Using PET-OMAD-S+D3(BJ) in UPET, we determined the biaxial strain in the (0001) plane required for the density of MgZn3O4 (P3m1) to equal 5.201 g/cm³ within 0.010 g/cm³. Runs are available at -2.4, -1.2, 0, +1.2 and +2.4 % and at no other settings.

We began at 0 %, which yielded 5.084 g/cm³. The current result was too low, and given that stretching a crystal usually lowers its density, the appropriate next setting was -1.2 %. This run returned 5.144 g/cm³.

The last two results, joined by a straight line, point to about -2.3 %. A calculation at the nearest available setting, -2.4 %, gave 5.204 g/cm³. With this value inside the tolerance, the search was concluded.